The search covers 16 point defects in crystals that contain arsenic and seeks a change in volume per atom of -1.099 %, within 0.090 %. The change in volume per atom of each candidate is calculated separately with SevenNet-0 in SevenNet. The following table reports the distance to the site's neighbours of each candidate from earlier calculations.

```
candidate     crystal structure                                                              defect  mean distance to neighbours (Å)
Al2In5Sb2As5                R3m                                                            16.7% Si                            2.572
Ga5As4P                     R3m                                          Sn-doped, cell of 30 atoms                            2.580
In8AsN7                      Cm                                                            6.25% Zn                            2.176
Ti2NbAs2C                  P3m1                                          Mn-doped, cell of 24 atoms                            2.432
Al2AsP                    P-4m2                                           N-doped, cell of 32 atoms                            1.995
Ga3SbAsP                   P3m1                                          Te-doped, cell of 24 atoms                            2.713
GaAl3As4                    R3m                                                            16.7% Si                            2.453
Nb2AsC                 P6_3/mmc                                                               25% N                            2.230
AlGaSbAs                    R3m                                          Te-doped, cell of 28 atoms                            2.762
Ga3AlAs4                  P-4m2   Hg-doped, +1% biaxial strain in the (001) plane, cell of 32 atoms                            2.612
Al4Ga2As3P3                  Pm                                           S-doped, cell of 24 atoms                            2.438
Ga2In4As3P3                P3m1                                          Si-doped, cell of 36 atoms                            2.542
Al4Sb3As                    R3m  Sn-doped, +3% biaxial strain in the (0001) plane, cell of 32 atoms                            2.658
Ga4SbAs3                   P3m1                                          Ge-doped, cell of 32 atoms                            2.588
AlInAsP                    P3m1                                          Te-doped, cell of 36 atoms                            2.801
Al3Ga2AsP4                  R3m                                          Zn-doped, cell of 30 atoms                            2.400
```

Earlier results for point defects in crystals that contain arsenic show that those with a larger distance to the site's neighbours mostly have a larger change in volume per atom. This guides the choice of candidates. First, Zn-doped Al3Ga2AsP4 is calculated, giving a change in volume per atom of 0.287 %. Because the result is too high, In8AsN7 with 6.25% Zn is calculated next. Its distance to the site's neighbours of 2.176 Å is smaller, and it yields -1.084 %. With this result the search for a crystal matching -1.099 % is complete.